## Which biaxial strain in the (0001) plane gives MgZnO2 (P3m1) the wanted volume per atom

The volume per atom of MgZnO2 (P3m1) was to be brought to 12.12 Å³, within 0.01 Å³, by choosing the biaxial strain in the (0001) plane. Each run used PBE+D3(BJ) in GPAW 26.7.0. Runs were possible only at 0, +0.8, +1.6 and +2.4 %.

The first run, at 0 %, gave 11.98 Å³. The value so far was too low. Since stretching a crystal usually gives it more volume, the next run used +0.8 %, which gave 12.05 Å³. A linear estimate from the last two runs put the target near +1.60 %. The run at +1.6 %, the closest setting available, gave 12.12 Å³. The tolerance was met at this point, and the search for 12.12 Å³ was complete.